### Searching crystals that contain hafnium for a target band gap

Target: a band gap of 0.43 eV ± 0.09 eV, among 9 crystals that contain hafnium. Each band gap is calculated individually with mBJ in VASP 6.6.1. Before these calculations, all structures had been relaxed with PBE+D3(BJ). The table below lists the known mean atomic mass for every candidate.

| candidate | mean atomic mass (u) |
|---|---|
| MgHfO3 (P4mm) | 50 |
| HfPtSe4 (P2/m) | 115 |
| HfSiTe4 (Cmc2_1) | 119 |
| HfS2 (P6_3mc) | 81 |
| HfPtS4 (P2/m) | 84 |
| HfS2 (CdI2 type) | 81 |
| HfSe2 (CdI2 type) | 112 |
| HfTiI8 (P2) | 124 |
| HfS2 (I-42d) | 81 |

For crystals that contain hafnium, earlier results link a higher mean atomic mass to a smaller band gap in most cases. This trend guides which candidate is tried next.

1. We start with HfSe2. Its band gap comes out as 0.91 eV.
2. Too high. The next candidate, HfSiTe4, has a higher mean atomic mass of 119 u and gives 0.51 eV.

This is the crystal the search was looking for.